Calculations with r2SCAN in VASP 6.6.1 are used to find the pressure at which the band gap of Cs2AgBiBr6 (Fm-3m) comes to 1.48 eV, within 0.02 eV. Calculations can be carried out only at the following settings: 0, 1.5, 3 and 6 GPa.

A first run was made at 0 GPa, giving 1.65 eV. The first run used an extreme setting and gave too high a value. The search can therefore proceed in one direction only, and 3 GPa is selected next. The result is 1.47 eV. The result lies within the tolerance of the target, and no further runs are made. In total, two runs were required. The setting that would give exactly 1.48 eV is estimated at about 2.83 GPa by interpolation between the runs.